Tuning the strain normal to the plane of Sr2ZrSnO6 (I4/m) by biaxial strain in the (110) plane

Exercise: at which biaxial strain in the (110) plane does the strain normal to the plane of Sr2ZrSnO6 (I4/m) reach -1.0 %, within 0.1 %? Calculations with rigid-ion Morse in LAMMPS answer this. The search is restricted to -2, -1, +1 and +2 %, since no other settings can be run.

The first run, at +1 %, gives -0.5 %.

With the value too high and given that a crystal that is stretched in a plane usually gets thinner across it, the search moves to +2 %. Result: -1.0 %. This lies within the tolerance, so the search ends after two runs.